# Tuning the maximum zone-centre phonon frequency without LO shift of IrO2 (rutile) by varying the strain along [110] under uniaxial stress

For IrO2 (rutile), a maximum zone-centre phonon frequency without LO shift of 775 cm⁻¹ is wanted, with a tolerance of 4 cm⁻¹. The strain along [110] under uniaxial stress is changed from run to run, and the maximum zone-centre phonon frequency without LO shift is calculated each time with PBEsol in the unnamed code. The choice of settings is limited, since a run can be set up only at -3, -2, -1 and 0 %.

The search is started at 0 %, where 750 cm⁻¹ is obtained. The first run was made at an end of the range, and the value obtained was too low. Only the settings on one side therefore remain, so -1 % is tried next. It gives 774 cm⁻¹. The required accuracy has been reached, and the search is finished with two runs.